## Dependence of the volume per atom of SiGe2Sn (P3m1) on biaxial strain in the (0001) plane

This search addresses the biaxial strain in the (0001) plane at which SiGe2Sn (P3m1) attains a volume per atom of 24.20 Å³ (tolerance 0.06 Å³), using VASP at the LDA level. Calculations were restricted to -1.6, -0.8, 0, +0.8 and +1.6 %.

A value of 25.11 Å³ results from the initial calculation at +1.6 %.

0 % was tried next, because the value so far was too high and stretching a crystal usually gives it more volume. It gave 24.52 Å³.

A straight line through the last two runs reaches the target at about −0.87 %. The nearest available setting, −0.8 %, gives 24.21 Å³.

With 24.21 Å³ at −0.8 %, the target is reached. In total, three runs were required.

Every run is reported in the table below in the order in which it was made.

| strain (%) | volume per atom (Å³) |
|---|---|
| 1.6 | 25.11 |
| 0 | 24.52 |
| −0.8 | 24.21 |